For LaNi2P2 (I4/mmm), the share of P replaced by S is sought at which the lattice parameter c equals 10.137 Å within 0.060 Å. All runs use r2SCAN in the unnamed code. Of all possible settings, only 0, 5.56, 10 and 25 % are covered by calculations.

The search begins at 0 %, with a result of 9.693 Å.

Too low a value at the very first setting, which lies at one end of the range, leaves settings on one side only. Of these, 10 % is tried next and gives 10.554 Å.

Drawing a straight line through the two latest results puts the target near 5.2 %. At 5.56 %, the nearest setting, the result is 10.164 Å.

The search is complete after three runs, since the result lies within the tolerance.